This section determines the pressure at which Na2SnPbO4 (P-6m2) attains a density of 5.862 g/cm³, with a tolerance of 0.040 g/cm³. All runs use PBE in GPAW. Runs are possible at 0, 2.5, 5 and 10 GPa and at no other setting.

A first calculation at 0 GPa gives 5.460 g/cm³. The value so far is too low. It is known that pressure raises the density. The next setting is therefore 5 GPa, on the side this points to. It gives 5.854 g/cm³. This meets the target of 5.862 g/cm³ within the tolerance. The search stops after two runs.